### Search over biaxial strain in the (001) plane for a target in-plane stress of TiBi2S6 (Fdd2)

It is to be determined at which biaxial strain in the (001) plane the in-plane stress of TiBi2S6 (Fdd2) is −0.11 GPa, with a tolerance of 0.02 GPa. PBE calculations in ABINIT 10.8.3 are used for this. The choice of setting is confined to -1.5, -0.75, +0.75 and +1.5 %, as runs cannot be performed anywhere else.

A first run was made at −1.5 %, giving −0.22 GPa.

The result so far is too low. Given that more stretching needs more tensile stress, the appropriate next setting is −0.75 %, and the value obtained with it is −0.11 GPa.

The tolerance is met, so the search is ended here.